Among 12 crystals of two elements, I'm looking for one whose mean nearest-neighbour distance comes to 1.8740 Å, within 0.0300 Å. Method: MS-PBEl in VASP 6.6.1, one candidate per run. Known mean atomic mass for all candidates:

| candidate | structure | mean atomic mass (u) |
|---|---|---|
| Al2O3 | R-3c | 20.4 |
| TaB2 | P6/mmm | 67.5 |
| MoO2 | P4_2/mnm | 42.6 |
| AlCu | P4/mmm | 45.3 |
| BAs | zinc blende | 42.9 |
| BAs | wurtzite | 42.9 |
| InNi3 | I4/mmm | 72.7 |
| V2Ga | I4/mmm | 57.2 |
| Ge3N4 | I-43d | 39.1 |
| WB2 | P6/mmm | 68.5 |
| Ga2O3 | R-3c | 37.5 |
| Si3Ge | R3m | 39.2 |

Among crystals of two elements, a higher mean atomic mass has mostly gone with a larger mean nearest-neighbour distance in earlier results, so the search uses that as a guide.

Candidate 1 is InNi3, with a mean nearest-neighbour distance of 2.5828 Å. The result is above the target, so the next candidate should have a lower mean atomic mass. Ga2O3 has 37.5 u and comes out at 1.9425 Å. Too high. Going to a lower mean atomic mass, I picked Al2O3 (20.4 u), which gives 1.8682 Å. This crystal fits the target of 1.8740 Å. The search ends here.